We searched 14 crystals that contain caesium for a crystal whose minimum direct gap equals 2.379 eV to within 0.300 eV, calculating one candidate at a time with GLLB-SC in GPAW 26.7.0. Prior to these calculations, the structures were relaxed with PBEsol. Known values of the mean atomic mass for all candidates were as follows.

```
candidate,structure,mean atomic mass (u)
Cs2KYCl6,Fm-3m,60.65
Cs2LiIrC6N6,Fm-3m,38.82
CsPbI3,Amm2,144.16
CsKH2F4,I422,31.25
CsAuO2,Cmcm,90.47
CsGaSe3,P2_1/c,87.91
Cs2NaYBr6,Fm-3m,85.71
Cs2Ge2I3Br3,Cm,103.15
CsPbCl3,cubic perovskite,89.29
CsCaBr3,cubic perovskite,82.54
Cs2HgCl4,P2_1,86.89
Cs2AgSbCl6,Fm-3m,70.81
CsCSN,Pnma,47.75
Cs2PNO6,Pm,40.68
```

Candidates were selected using the trend found earlier for crystals that contain caesium: a higher mean atomic mass mostly came with a smaller minimum direct gap.

The first candidate was CsKH2F4, for which the minimum direct gap came out as 12.008 eV. As the last result was too high, the search moved to a higher mean atomic mass and took CsPbI3 (144.16 u), giving 2.402 eV. This crystal met the requirement, and the search ended after two runs.